We seek, among 10 crystals of space group P-6m2, a crystal whose band gap is 3.25 eV, to within 0.20 eV. Candidates are calculated one after another with HSE06 in VASP. The calculations start from structures relaxed with another method, r2SCAN. The following table gives the known mean atomic mass of each candidate.

| candidate | mean atomic mass (u) |
|---|---|
| ScAlGa2O6 | 30.7 |
| La2ZrS2N2 | 65.9 |
| BaSrO2 | 64.2 |
| Ta2Nb2VN5 | 66.9 |
| Mg4Se3S | 45.8 |
| La2HfS2N2 | 78.3 |
| YNbN2 | 52.5 |
| La2TiS2N2 | 59.7 |
| CsRbNi2Cl6 | 54.8 |
| ScAuSi | 90.0 |

Among crystals of space group P-6m2, a higher mean atomic mass has in earlier results mostly gone together with a smaller band gap. The search draws on this tendency.

We begin with La2TiS2N2, which gives 0.39 eV. Too low a result points to a crystal with a lower mean atomic mass. The choice is ScAlGa2O6, with 30.7 u. It yields 4.35 eV. The last two results define a straight line. It reaches the target at a mean atomic mass of roughly 38.8 u, so Mg4Se3S, at 45.8 u, is next. Its value is 3.17 eV. This meets the target of 3.25 eV within the tolerance. The crystal sought has been found after three runs.